Finding the pressure that gives BaSrZr2S6 (P-6m2) a target volume per atom

Our aim is a volume per atom of 23.295 Å³ for BaSrZr2S6 (P-6m2), within 0.200 Å³. The setting to vary is the pressure, and each run is a PBE calculation in VASP. Runs can be done at 0, 2, 4 and 8 GPa, but not at any setting in between or beyond.

At 0 GPa, the first result is 25.346 Å³. Physics helps here: pressure lowers the volume per atom. As the current value is too high, we move to 2 GPa. The result is 24.275 Å³.

A straight line through the last two runs reaches the target at about 3.8 GPa. The nearest available setting is 4 GPa, which gives 23.417 Å³. This lies within the tolerance, and we stop here after three runs.

The following table gathers the runs above, listed in the sequence in which they were performed.

```
pressure (GPa)  volume per atom (Å³)
0                             25.346
2                             24.275
4                             23.417
```